The question addressed here is which of 11 crystals of space group Pm has a maximum zone-centre phonon frequency without LO shift of 578 cm⁻¹, within 20 cm⁻¹. The maximum zone-centre phonon frequency without LO shift is calculated with MACE-MPA-0 in MACE, one candidate at a time.

Earlier calculations provide the mean nearest-neighbour distance for each candidate, as given in the following table.

\begin{tabular}{lr}
\hline
candidate & mean nearest-neighbour distance (Å) \\
\hline
Si2Ge3SnP8 & 2.3114 \\
Pt2Ir2SiGe3 & 2.4852 \\
ZnCdCu2O4 & 2.0010 \\
La2LuScO6 & 2.1428 \\
GaB2AsN4 & 1.6789 \\
WPbO5 & 1.9517 \\
AlGa2As2N & 2.1965 \\
ZrTi2MoSi4 & 2.4872 \\
Ga3In4BN8 & 1.9127 \\
Si2Ge3PbN8 & 1.8187 \\
Ni3RuSi3Ge & 2.3466 \\
\hline
\end{tabular}

Earlier results for crystals of space group Pm show that those with a larger mean nearest-neighbour distance mostly have a lower maximum zone-centre phonon frequency without LO shift. This guides the choice of candidates.

1. The first crystal calculated is AlGa2As2N, with the result 460 cm⁻¹.
2. Since the value is too low, a candidate with a smaller mean nearest-neighbour distance follows, namely La2LuScO6 with 2.1428 Å. The calculation gives 569 cm⁻¹.

The search is complete, since this crystal meets the target, 578 cm⁻¹.